The goal is a Young's modulus of 40.93 GPa, within 5.00 GPa. We test 10 crystals of space group P3m1 one by one, using r2SCAN in VASP. Earlier calculations provide the following values of volume per atom.

```
candidate   volume per atom (Å³)
GdLuO3                      13.5
CdHg2Te2Se                  33.5
AgGaS2                      18.8
Mg2CdTe2Se                  31.6
TiNb2SiC4                   12.9
Al3P2N                      16.8
InBPN                       13.9
AlIn2As3                    26.5
Al3SbAs2                    25.0
YBiO3                       14.6
```

The choice follows a trend from earlier results for crystals of space group P3m1: where the volume per atom is larger, the Young's modulus is mostly lower.

We start with YBiO3. It gives 114.03 GPa. This is too high, so a crystal with a larger volume per atom is next: Al3SbAs2, with 25.0 Å³. It gives 99.65 GPa. Since the value is too high, we try Mg2CdTe2Se. Its volume per atom of 31.6 Å³ is larger. The result is 39.97 GPa. The tolerance is met. The search is complete after three runs.